### Locating the biaxial strain in the (001) plane at which PtS (P4_2/mmc) reached the desired minimum direct gap

For PtS (P4_2/mmc), the aim was to find the biaxial strain in the (001) plane at which the minimum direct gap came to 1.591 eV, to within 0.004 eV. This was done by calculations with HSE06@PBE, using GPAW. Before these calculations, the structures had been relaxed with a different method, r2SCAN. Calculations could be performed at -1.5, -0.75, 0, +0.75 and +1.5 %, and at these settings alone.

A first run was made at 0 %. It gave 1.572 eV.

As the result lay below the target and the direction was not yet known, a second run was made at -1.5 %. This gave 1.518 eV.

By a linear estimate through the last two points, the target lay at about +0.53 %. At +0.75 %, the nearest setting that could be used, the result was 1.589 eV.

With this value inside the tolerance, the search was complete after three runs.